We search for the strain along [100] under uniaxial stress that brings the transverse strain of W2Si3Ge (Amm2) to −0.34 % within 0.03 %, using MACE-MPA-0 in MACE. The setup permits calculations at -2, -1, +1 and +2 % and at no other settings.

A first calculation at −1 % returns 0.17 %.

The current result is too high, and a crystal that is stretched in one direction usually shrinks across it. The search therefore tries +1 % next and obtains −0.16 %.

From the last two runs, a linear estimate gives about +2.1 %. The closest setting is +2 %, and it gives −0.32 %.

This lies within the tolerance around the target of −0.34 %, so the search stops after three runs.

For reference, the table lists each run described above in order of execution.

```
strain (%)  transverse strain (%)
−1                           0.17
1                           −0.16
2                           −0.32
```